# Finding the biaxial strain in the (100) plane at which Sr2CdFeO4 (I4/mmm) reaches a target mean nearest-neighbour distance

At which biaxial strain in the (100) plane does the mean nearest-neighbour distance of Sr2CdFeO4 (I4/mmm) reach 2.091 Å, within 0.001 Å? Calculations with PBEsol in Quantum ESPRESSO answer this. Runs can only be done at -2.4, -1.6, -0.8 and 0 %. Nothing in between is available.

We start at 0 % and obtain 2.114 Å.

The value so far is too high. Since stretching a crystal usually moves its atoms apart, the next run moves to −0.8 %, which gives 2.106 Å.

From a linear estimate through the last two points, the target lies near −2.30 %. The closest available setting, −2.4 %, yields 2.092 Å.

The target of 2.091 Å is met within the tolerance, and the search finishes after three runs.

Below, the runs discussed above are listed in the sequence in which they were performed.

```
strain (%)  mean nearest-neighbour distance (Å)
0                                         2.114
−0.8                                      2.106
−2.4                                      2.092
```